Using PBEsol in the unnamed plane-wave code, the maximum zone-centre phonon frequency without LO shift of 12 crystals of space group Amm2 is calculated one at a time until one comes to 756.63 cm⁻¹, within 30.00 cm⁻¹. Earlier calculations give the mean nearest-neighbour distance for every candidate, as follows:

```
candidate	mean nearest-neighbour distance (Å)
Al2In2AsP3	2.4323
GaIn3SbAs3	2.6031
Ca2ZrGeO6	1.9595
AgAu2Pt3	2.7673
Ti3SiN2	2.0819
Si5C3	1.8271
Al2In2SbP3	2.4630
CsNO	1.8675
ZrV3CN3	2.0232
VMnB2	1.9755
Al2In2BiP3	2.4745
SrZrO3	2.1449
```

Among crystals of space group Amm2, a larger mean nearest-neighbour distance has mostly gone with a lower maximum zone-centre phonon frequency without LO shift in earlier results. That helped decide which candidate to try.

I started with VMnB2, which gave 813.64 cm⁻¹. The result lies above the target. The next candidate was Ti3SiN2, with a larger mean nearest-neighbour distance of 2.0819 Å, and it gave 687.83 cm⁻¹. The linear estimate from the last two results is a mean nearest-neighbour distance of about 2.0237 Å. The remaining candidate nearest to that is ZrV3CN3, at 2.0232 Å, and it gave 742.18 cm⁻¹. Since that is close enough to 756.63 cm⁻¹, this crystal is the one the search was meant to find, and the search ends after three runs.